The density of states near the Fermi level of Al3Ru4Mo (I4/mmm) depends on the thickness of a film with (100) faces. The setting at which it reaches 1.315 states/eV per atom, within 0.030 states/eV per atom, is located here by calculations with PBEsol in the unnamed code. Only the settings 4.2, 6.4, 8.5 and 10.6 Å are accessible to calculation.

Starting at 10.6 Å, one obtains 0.692 states/eV per atom. The next run uses 6.4 Å and gives 0.962 states/eV per atom. It was chosen because the first run, at a setting at one end of the range, had given a value that was too low, which left only settings on one side. Proceeding further in the same direction, the next run is made at 4.2 Å. It gives 1.301 states/eV per atom. The deviation from the target is within the tolerance, and the search ends here.